# A target volume per atom among crystals that contain zinc

Calculations with PBEsol in VASP 6.6.1 are used to find which of 13 crystals that contain zinc has a volume per atom of 17.968 Å³, within 0.500 Å³. They are made for one candidate at a time.

The following table lists the known mean atomic mass of every candidate.

```
candidate   structure  mean atomic mass (u)
ZnSe        rock salt                    72
Mg3ZnGe2O8      P-3m1                    29
Zn2CuO3         I-4m2                    40
Zn4Al7Ga          R3m                    43
MgZn4Cd3O8         Pm                    47
ZnCd2WN4           Pc                    66
CaZn3O4          Amm2                    38
ZnSn3Te4       P4/mmm                   116
Zn3P2           Pn-3m                    52
MgZnCd2S4         I-4                    55
Na2ZnGeO4      C222_1                    31
HfZnCu2       Heusler                    93
MgZnO2           R-3m                    30
```

In earlier results for crystals that contain zinc, the crystals whose mean atomic mass is higher mostly have a volume per atom that is larger. This trend guides the choice.

For MgZn4Cd3O8, the first candidate, the calculation gives a volume per atom of 13.391 Å³. Since the value is too low, the next candidate is ZnSe, with a higher mean atomic mass of 72 u. Its result is 18.364 Å³. This crystal satisfies the search, which ends here after two runs.